The search seeks, among 9 crystals of space group P4/mmm, one with a formation energy of −0.371 eV/atom to within 0.090 eV/atom, calculating each candidate in turn with LDA in the unnamed plane-wave code.

For each candidate, the mean nearest-neighbour distance from earlier calculations is as follows.

```json
[
  {"candidate": "Sr3ZnFe2O6", "mean nearest-neighbour distance (Å)": 2.07},
  {"candidate": "Mg4As2Se", "mean nearest-neighbour distance (Å)": 2.65},
  {"candidate": "Mg4P2Se", "mean nearest-neighbour distance (Å)": 2.60},
  {"candidate": "Mg4Sb2Se", "mean nearest-neighbour distance (Å)": 2.79},
  {"candidate": "ZnAl", "mean nearest-neighbour distance (Å)": 2.58},
  {"candidate": "TlAg", "mean nearest-neighbour distance (Å)": 3.01},
  {"candidate": "Mg4Bi2Se", "mean nearest-neighbour distance (Å)": 2.85},
  {"candidate": "Sr3MgFe2O6", "mean nearest-neighbour distance (Å)": 2.07},
  {"candidate": "AlAuO2", "mean nearest-neighbour distance (Å)": 1.99}
]
```

Earlier results for crystals of space group P4/mmm show that those with a larger mean nearest-neighbour distance mostly have a higher formation energy, which guides the choice of candidates. The first candidate, Sr3ZnFe2O6, gives a formation energy of −2.239 eV/atom. Too low, so the search turns to a larger mean nearest-neighbour distance, choosing Mg4Sb2Se (2.79 Å), which gives −0.363 eV/atom. The search ends here, as this crystal fulfils the requirement.